**Search among crystals of space group Pmm2 for a specified effective electron mass**

Which of 9 crystals of space group Pmm2 has an effective electron mass of 0.316 mₑ, within 0.010 mₑ, was determined by calculating the effective electron mass of the candidates one by one with r2SCAN in VASP. Values of the band gap are available from earlier calculations for all candidates and are collected in the following table.

```
candidate   band gap (eV)
Al4SbAsP2            0.82
AlIn5As2P4           1.00
YScIn2N4             1.85
In4AsP3              0.75
BeCdSeS              2.03
Ti2SnPb3O9           2.53
SrCaAsI              1.05
LaNbPb2O6            2.20
MgZnPI               1.84
```

Candidates were selected with the help of earlier results for crystals of space group Pmm2, which show that a larger band gap mostly coincides with a larger effective electron mass.

Initially, MgZnPI was calculated, and its effective electron mass was found to be 0.345 mₑ. This result is too high, so a crystal with a smaller band gap was chosen next: SrCaAsI, whose band gap is 1.05 eV. It gave 0.314 mₑ. This crystal matches the target of 0.316 mₑ within the tolerance and was accordingly taken as the result of the search.